Among 12 films that contain ruthenium, one with a net spin moment per atom of 0.534 μB, to within 0.060 μB, is sought. Each candidate is calculated in turn with PBE in VASP 6.6.1. Structures used here come from an earlier relaxation with PBEsol.

Earlier calculations give the density of states near the Fermi level for every candidate, as listed below.

\begin{tabular}{lrrr}
\hline
candidate & crystal structure & film & DOS within 0.2 eV of the Fermi level (states/eV per atom) \\
\hline
CoRuSiGe(100) & P2\_1 & 9.3 Å & 0.597 \\
Al6Co4Ni5Ru5(110) & – & 10 Å, Co at the surface & 0.930 \\
Co3Ru3Si3Ge2Sn(100) & – & 14 Å, Sn at the surface & 0.544 \\
Fe2RuPb(110) & Heusler & 6.5 Å & 1.146 \\
CoNi2CuRu(001) & – & 12 Å, Ru at the surface & 1.277 \\
Co3Ru3Si3Ge2Pb(100) & – & 14 Å, Pb at the surface & 0.571 \\
Fe2Ni2Ru(110) & – & 8 Å, Ru at the surface & 1.096 \\
FeCoRu(010) & – & 8 Å, Ru at the surface & 1.254 \\
CrRu2Si(110) & Heusler & 8.3 Å & 0.890 \\
FeRu2Sn(110) & Heusler & 8.7 Å & 1.016 \\
Co3PdRu3Si3Ge2(100) & – & 14 Å, Pd at the surface & 0.728 \\
FeRu(111) & – & 8 Å, Ru at the surface & 1.151 \\
\hline
\end{tabular}

The choice among films that contain ruthenium is guided by earlier results. Within films that contain ruthenium, a higher density of states near the Fermi level mostly comes with a larger net spin moment per atom.

1. First, FeRu(111) is calculated: 0.624 μB.
2. The result exceeds the target. Fe2Ni2Ru(110), whose density of states near the Fermi level is lower at 1.096 states/eV per atom, follows and gives 1.452 μB.
3. With Fe2Ni2Ru(110), the result moves the wrong way despite the rule of thumb, so the density of states near the Fermi level does not explain everything. The search proceeds. With the value too high, the next candidate is CoRuSiGe(100), with a lower density of states near the Fermi level (0.597 states/eV per atom). It yields 0.000 μB.
4. By a straight line through the two latest results, the target lies near a density of states near the Fermi level of 0.781 states/eV per atom. The nearest remaining candidate is Co3PdRu3Si3Ge2(100), with 0.728 states/eV per atom, which gives 0.281 μB.
5. A linear estimate from the last two results gives a density of states near the Fermi level of about 0.846 states/eV per atom. Of the remaining candidates, CrRu2Si(110) (0.890 states/eV per atom) is closest. It yields 0.483 μB.

This is the crystal that was looked for, and the search ends.